For Ga4GeSb2Te (I-42m), the question is which share of Ga replaced by Al brings the volume per atom to 27.32 Å³ within 0.03 Å³. Calculations with r2SCAN+D3(BJ) in the unnamed plane-wave code were used to find out. It should be said that runs could only be carried out at 0, 25, 50, 75 and 100 %, and no intermediate settings were considered.

At 75 %, the first calculation gives 27.64 Å³. Since this is too high and a single run gives no direction, a second run followed at 100 %, giving 27.72 Å³. Since the last step went the wrong way, a run was made on the other side at 50 %, giving 27.53 Å³. This is closer but still short of the target, so I moved further in the same direction to 25 %, which gives 27.41 Å³. A linear estimate based on the last two runs gives about 6 %. The nearest available setting is 0 %, and there the result is 27.26 Å³. None of the available settings met the tolerance. The target, 27.32 Å³, lies between the results for 0 % and 25 %, two neighbouring settings, and 0 % comes closest with 27.26 Å³. Drawing a straight line between the two results gives an estimate of about 10 % for the target.